## Tuning the band gap of MgZn2In2O6 (R3m) through the biaxial strain in the (0001) plane

Question: at which biaxial strain in the (0001) plane does the band gap of MgZn2In2O6 (R3m) reach 1.019 eV, within 0.005 eV? Calculations with TPSS in VASP 6.6.1 answer it. The structures were relaxed beforehand with PBEsol, a different method. We can run at 0, +0.8, +1.6 and +2.4 % only.

First run at 0 %: 1.035 eV.

Because the first run already sits at the end of the available range and its result is too high, the search continues on the one remaining side with +0.8 %, which yields 1.020 eV.

The target, 1.019 eV, is reached within tolerance, so the search ends here after two runs.